I searched for the biaxial strain in the (0001) plane that gave Ga2SbP (P3m1) an in-plane stress of 1.5 GPa within 0.2 GPa, calculating each setting with SevenNet-0 in SevenNet. I was limited to runs at -2, -1, +1 and +2 %, so no intermediate settings were tried.

At +1 %, the first result was 0.8 GPa.

Since more stretching needs more tensile stress and the current value was too low, the next run went to +2 %. That run gave 1.5 GPa. That matched the target of 1.5 GPa within the tolerance, so I stopped.